At what pressure does the mean nearest-neighbour distance of BeCdNCl (P3m1) reach 1.84 Å, to within 0.01 Å? We answer this with calculations using PET-OMAD-S in UPET 0.3.1. The set of available settings is limited to 0, 5, 10 and 20 GPa.

The first calculation is made at 0 GPa and gives 1.88 Å.

Our value is too high. It is known that pressure usually brings the atoms closer together, so the search continues with 10 GPa. This gives 1.82 Å.

From a straight line through the two most recent points, the target lies near 6.7 GPa. At 5 GPa, the nearest available setting, the result is 1.85 Å.

As this falls within the tolerance, we stop the search, having made three runs in total.